What pressure puts the mean nearest-neighbour distance of FeNi (P4/mmm) at 2.4526 Å? Within 0.0010 Å is good enough. We try settings one by one with PBEsol in VASP 6.6.1. We can't pick any setting we like. We can run at 0, 1.5, 3 and 6 GPa, and only there.

The first run is at 0 GPa, and it gives 2.4667 Å. Right now we are too high. Here is the physics: pressure usually brings the atoms closer together. That points to 1.5 GPa. The result is 2.4594 Å. The straight line through the last two results reaches the target near 2.9 GPa. So next is 3 GPa, the closest we have. That gives 2.4527 Å. That is within the tolerance. We stop here.